The task was to find the biaxial strain in the (001) plane at which the volume per atom of Hf2Ti3N5 (C2/m) reached 10.715 Å³, within 0.020 Å³. This was answered with calculations using r2SCAN in VASP. Runs could be carried out only at -1, 0, +1 and +2 %.

We started at 0 %, which gave 10.425 Å³. So far the value had been too low. It is established that stretching a crystal usually gives it more volume, so +2 % was chosen for the next run, and it gave 10.713 Å³. This was close enough to the target, and we stopped the search at that point.